### FeCo2Ni3 (C2/m): determination of the pressure that yields a specified density

At which pressure does FeCo2Ni3 (C2/m) attain a density of 9.423 g/cm³, within 0.080 g/cm³? The question was addressed by a series of EAM calculations in LAMMPS. No settings other than 0, 5, 10 and 20 GPa are accessible in the calculations.

The search was started at 10 GPa, where a value of 9.205 g/cm³ was obtained.

Because pressure raises the density, a result that is too low indicates on which side the next setting lies. 20 GPa was therefore run, giving 9.611 g/cm³.

It was found that 9.423 g/cm³ falls between the results for 10 GPa and 20 GPa, which are neighbouring settings, while neither result is within the tolerance. The search was therefore ended without a match. 20 GPa is the closest, at 9.611 g/cm³. A linear estimate places the target at about 15.4 GPa.